**Finding a crystal with a given minimum direct gap among crystals with the half-Heusler structure**

The question is which of 12 crystals with the half-Heusler structure has a minimum direct gap of 3.563 eV, within 0.100 eV. It is answered by calculating the minimum direct gap of the candidates one by one, with G0W0@PBE in VASP. A different method, r2SCAN, had been used to relax the crystal structures before these calculations were made. The following table lists the mean atomic mass of each candidate, which is already known.

| candidate | mean atomic mass (u) |
|---|---|
| YPdSb | 105.7 |
| ZrSO | 46.4 |
| YPtSb | 135.2 |
| ZrSeO | 62.1 |
| ZrTeO | 78.3 |
| RbLiSe | 57.1 |
| TiPtGe | 105.2 |
| TiNiSn | 75.1 |
| YOF | 41.3 |
| VFeBi | 105.3 |
| VIrSi | 90.4 |
| NbFeSb | 90.2 |

For crystals with the half-Heusler structure, the mean atomic mass and the minimum direct gap have mostly moved in opposite directions in earlier results: a higher mean atomic mass went with a smaller minimum direct gap. The next candidate is chosen on this basis.

1. A value of 1.676 eV is obtained for VIrSi, the first candidate.
2. This result is too low, so a crystal with a lower mean atomic mass is chosen next: ZrSeO, whose mean atomic mass is 62.1 u. It gives 1.635 eV.
3. With ZrSeO, the search has moved away from the target, contrary to the rule of thumb. Mean atomic mass is thus only a rough guide, and further candidates are tried. A lower mean atomic mass should bring the value up, so YOF is chosen, with 41.3 u. Its result is 8.043 eV.
4. From the last two results, a straight line suggests a mean atomic mass of about 55.8 u. The candidate closest to this is RbLiSe, with 57.1 u, and a value of 3.547 eV is found.

This crystal is therefore the one that was looked for, and the search is complete.